Strain along [0001] under uniaxial stress as a control on the uniaxial stress of TiO2 (P3_121)

The question here concerns TiO2 (P3_121): for what strain along [0001] under uniaxial stress is its uniaxial stress equal to 0.46 GPa, within 0.07 GPa? I address it with MACE-MPA-0, as implemented in MACE. Calculations are available only at the following settings: -1.5, -0.75, +0.75 and +1.5 %.

At -0.75 %, the starting point, the result is -0.33 GPa. The value so far is too low. Since more stretching needs more tensile stress, I move to +0.75 %, which gives 0.33 GPa. The direction was right, the distance too small. Going on to +1.5 %, I find 0.66 GPa. No setting meets the tolerance. The target of 0.46 GPa lies between the results for +0.75 % and +1.5 %, two neighbouring settings, but neither comes close enough. The nearer of the two is +0.75 %, with 0.33 GPa, and a straight line between the two results reaches the target at about +1.05 %.

For reference, I collect every run from this section in the following table, in the order in which they were carried out.

| strain (%) | uniaxial stress (GPa) |
|---|---|
| -0.75 | -0.33 |
| 0.75 | 0.33 |
| 1.5 | 0.66 |